Which of 15 crystals that contain selenium has a mean nearest-neighbour distance of 2.379 Å, within 0.020 Å? We calculate the mean nearest-neighbour distance for one candidate at a time, with PET-OMat-S in UPET 0.3.1. For all candidates the mean atomic mass is known in advance. Here it is:

\begin{tabular}{lr}
\hline
candidate & mean atomic mass (u) \\
\hline
Sc2GeTe2Se2 (C2) & 82.2 \\
AuIrSe2 (R-3m) & 136.8 \\
Pb4Te2SeS (C2) & 149.4 \\
CaZnGeSe3 (P-6) & 69.2 \\
AlMo4Se8 (F-43m) & 80.2 \\
Ga2Se3 (Cc) & 75.3 \\
AlNi4CuSe8 (F-43m) & 68.4 \\
Zn3SeS2 (Imm2) & 56.5 \\
Pb4SeS3 (Cmmm) & 125.5 \\
GeSnSb2TeSe4 (Cm) & 97.6 \\
CrSe (NiAs type) & 65.5 \\
AgSe (zinc blende) & 93.4 \\
Hg7Te5Se2 (R3m) & 157.1 \\
Sb2As2Te4SeS (Imm2) & 101.5 \\
Cu3TeSe (Pm) & 79.4 \\
\hline
\end{tabular}

Earlier results for crystals that contain selenium show that those with a higher mean atomic mass mostly have a larger mean nearest-neighbour distance. We use this to guide the choice.

We start with AlNi4CuSe8. The result is 2.423 Å. We need a lower value, so we move to a lower mean atomic mass. CrSe has 65.5 u and gives 2.694 Å. The result for CrSe moves away from the target. This goes against the rule of thumb. So the mean atomic mass is not all that counts. The search goes on. We need a lower value, so we move to a lower mean atomic mass. Zn3SeS2 has 56.5 u and gives 2.377 Å. This is within the tolerance of the target, and the search stops after three runs.